The runs below search 13 crystals that contain selenium for one with a minimum direct gap of 1.93 eV, within 0.06 eV. Candidates are taken in turn, and each is calculated with optB88-vdW in SIESTA 5.4.2.

The table below gives the mean atomic mass of each candidate, which was already known before the search began.

\begin{tabular}{lrr}
\hline
candidate & structure & mean atomic mass (u) \\
\hline
Ca5Se4O & I4/mmm & 53 \\
MgSe & P4\_2/mnm & 52 \\
GaSe & R3m & 74 \\
ZrSeS & P2/m & 67 \\
Sc4Te5Se & R-3m & 90 \\
Ge7SnSe8 & Cm & 79 \\
Pb4Se3S & Pm-3m & 137 \\
Cd5TeSe2S2 & I-4m2 & 91 \\
Zn5SeS4 & I-4m2 & 53 \\
Zn2SeS & P-4m2 & 60 \\
ZnSe & P4\_2/mnm & 72 \\
H3Se2C4NO & P-1 & 22 \\
GeSnSe2 & Cmc2\_1 & 87 \\
\hline
\end{tabular}

Earlier results for crystals that contain selenium show that those with a higher mean atomic mass mostly have a smaller minimum direct gap, and this guided the choice of candidates.

A first calculation, for Zn2SeS, returns 1.51 eV. Being below the target, this calls for a lower mean atomic mass. The next candidate is therefore MgSe, whose mean atomic mass of 52 u leads to 2.63 eV. That result is too high, so the next candidate is a crystal with a higher mean atomic mass: Ca5Se4O, whose mean atomic mass is 53 u. It gives 1.95 eV. That result matches the target of 1.93 eV, so this crystal is the one that was sought.